Finding the biaxial strain in the (001) plane that gives SrHfO3 (I4/mcm) a chosen volume per atom

We look for the biaxial strain in the (001) plane at which SrHfO3 (I4/mcm) has a volume per atom of 13.510 Å³, within 0.020 Å³, using PBEsol in the unnamed code. Keep in mind that runs can be done only at -2.25, -1.5, -0.75 and 0 %.

At -2.25 %, the first result is 13.056 Å³. The current result is too low. We know that stretching a crystal usually gives it more volume, so we move to -0.75 %, and the value there is 13.352 Å³. A linear estimate from the last two runs puts the target near +0.05 %. We run at 0 %, the closest setting available, and get 13.504 Å³. This is within the tolerance, so the search ends here.